A search among crystals of three elements for a chosen bulk modulus

The question was which of 11 crystals of three elements had a bulk modulus of 32 GPa, within 1 GPa. The bulk modulus was calculated for one candidate at a time with PBE+D3(BJ) in the unnamed code.

For each candidate, the volume per atom from earlier calculations is collected in the table below.

```json
[
  {"candidate": "Pt2SnS6", "structure": "P-3m1", "volume per atom (Å³)": 19.2},
  {"candidate": "Zr2Se3S", "structure": "Cm", "volume per atom (Å³)": 23.8},
  {"candidate": "Bi2Te2S", "structure": "R-3m", "volume per atom (Å³)": 30.6},
  {"candidate": "Zn3CdSe4", "structure": "I-42m", "volume per atom (Å³)": 22.2},
  {"candidate": "PtSeS", "structure": "P3m1", "volume per atom (Å³)": 18.4},
  {"candidate": "TaWS4", "structure": "Pmma", "volume per atom (Å³)": 18.1},
  {"candidate": "ZnCdSe2", "structure": "P-4m2", "volume per atom (Å³)": 23.0},
  {"candidate": "Ti2CS2", "structure": "I4/mmm", "volume per atom (Å³)": 16.6},
  {"candidate": "ZnSnSe2", "structure": "R3m", "volume per atom (Å³)": 26.8},
  {"candidate": "Hf3SeS5", "structure": "P31m", "volume per atom (Å³)": 22.2},
  {"candidate": "TiTeS", "structure": "P6_3mc", "volume per atom (Å³)": 22.3}
]
```

In selecting candidates, I relied on the trend found earlier for crystals of three elements: those with a larger volume per atom mostly showed a lower bulk modulus. The search began with PtSeS, which gave 68 GPa. The result was too high. A candidate with a larger volume per atom was therefore chosen, ZnSnSe2 at 26.8 Å³, and it gave 28 GPa. The value fell short of the target, and Zr2Se3S, whose volume per atom of 23.8 Å³ was smaller, was calculated next. It gave 37 GPa. The closest value obtained was 28 GPa, for ZnSnSe2. The results up to that point, read together with the rule used to choose candidates, indicated that the wanted crystal would have a volume per atom between 23.8 Å³ and 26.8 Å³. Because no remaining candidate had a volume per atom within that range, the search was concluded after three runs without a match.